The elastic constant C12 of 10 crystals that contain tantalum is to be calculated with PBEsol in VASP, one candidate at a time, until one meets 130.5 GPa within 5.0 GPa. For each candidate, the formation energy has already been calculated, and these values are collected in the following table.

| candidate | structure | formation energy (eV/atom) |
|---|---|---|
| ZrTaC2 | P4/mmm | -0.8101 |
| TaNbTl2O6 | P4/mmm | -2.1947 |
| TaRh2Ir | P4/mmm | -0.6495 |
| Ta2VMoC2 | P3m1 | -0.4919 |
| Hf2TiTaN4 | I-4m2 | -1.7502 |
| HfTaB2 | P4/mmm | -0.5727 |
| Ta2VN3 | P-6 | -1.2615 |
| BaTaAsO2 | P4/mmm | -1.8981 |
| BaTaNO2 | P4/mmm | -2.4208 |
| TiTaN2 | P-3m1 | -1.3986 |

For crystals that contain tantalum, earlier results indicate that the elastic constant C12 is mostly higher where the formation energy is higher, and the search made use of this. For the first candidate, ZrTaC2, the calculation gives 199.4 GPa. Since the result lies above the target, we turn to a crystal with a lower formation energy, namely BaTaAsO2 (-1.8981 eV/atom), which yields 139.1 GPa. The straight line through the last two points reaches the target at a formation energy near -2.0533 eV/atom, and TaNbTl2O6, whose formation energy of -2.1947 eV/atom is closest among those left, yields 105.8 GPa. Taken together, the results so far and the rule that guided the search place the wanted crystal at a formation energy between -2.1947 eV/atom and -1.8981 eV/atom, yet none of the candidates still untried falls in that interval. The closest result came from BaTaAsO2, at 139.1 GPa, and the search ends here after three runs.